# Finding the pressure that gives Ga2TeSe (P-6m2) a chosen band gap

This section looks for the pressure at which Ga2TeSe (P-6m2) has a band gap of 1.434 eV. A deviation of 0.010 eV is allowed. The calculations use PBE0@PBE in GPAW 26.7.0. A relaxation with PBE+D3(BJ) was done first. The calculations here use the resulting structures. We were limited to runs at 0, 1, 2 and 3 GPa.

The first run, at 0 GPa, gives 1.353 eV. The first result, taken at the outermost setting, was under the target. The search can only move one way from there, so 2 GPa followed, giving 1.411 eV. The last two runs define a straight line. This line reaches the target at roughly 2.8 GPa. The run at the nearest setting, 3 GPa, gives 1.466 eV. The target of 1.434 eV cannot be met with the available settings. It lies between the results of the neighbours 2 GPa and 3 GPa. Both results are outside the tolerance. The nearest is 2 GPa, at 1.411 eV. The target would be reached at about 2.4 GPa on a straight line between them.